Finding the biaxial strain in the (001) plane that gives TaNbO5 (Pm) the wanted minimum direct gap

The goal is a minimum direct gap of 2.225 eV for TaNbO5 (Pm), with a tolerance of 0.020 eV, and the setting we vary is the biaxial strain in the (001) plane. Each run is an AM05 calculation in Quantum ESPRESSO. The structures weren't relaxed again. They had been relaxed with r2SCAN before. Runs exist for 0, +0.8, +1.6 and +2.4 %. Those are the only settings we can pick from.

We start at 0 % and get 2.441 eV. So the opening run was at the edge of the range, and it gave too high a value. There is no room to go further out, which means every remaining candidate is on one side. We take +1.6 % next and get 2.121 eV. A straight line through the last two results hits the target at roughly +1.08 %. The nearest setting to that is +0.8 %, which gives 2.235 eV. At +0.8 %, with 2.235 eV, we're within the tolerance, and we can stop after three runs.

Here are all the runs described above, in the order they were made.

```json
[
  {"strain (%)": 0, "minimum direct gap (eV)": 2.441},
  {"strain (%)": 1.6, "minimum direct gap (eV)": 2.121},
  {"strain (%)": 0.8, "minimum direct gap (eV)": 2.235}
]
```